Using MACE-MPA-0 in MACE 0.3.16, we look for the biaxial strain in the (100) plane that brings the density of SrEuTi2O6 (I-42m) to 5.711 g/cm³, with a tolerance of 0.010 g/cm³. The available settings are limited to -1, 0, +1 and +2 %.

The first calculation is done at +1 %. It comes out at 5.783 g/cm³. Our current value is too high, and stretching a crystal usually lowers its density. The search therefore moves to +2 %, which gives 5.710 g/cm³. This is close enough to the target, and no further runs are needed. If we interpolate between the runs, the value would be exactly 5.711 g/cm³ at roughly +1.99 %.